The task is to find the uniaxial strain along z at which SiO2 (rutile) has an energy above the undeformed crystal of 2.7 meV/atom, give or take 0.8 meV/atom. We use LDA in the unnamed code and try one setting after another. Only -3, -2.4, -1.8, -1.2 and -0.6 % are available as settings for the runs, and any answer must be chosen from among them.

At -0.6 %, the starting point of the search, the result is 0.7 meV/atom.

With a value that is too low, we can use what physics tells us to pick the next setting. In this case the energy rises as the crystal is deformed further, which points toward -1.2 %, and that setting gives 2.6 meV/atom.

The result lies within the tolerance, which means the search is finished. Reaching 2.7 meV/atom took two runs.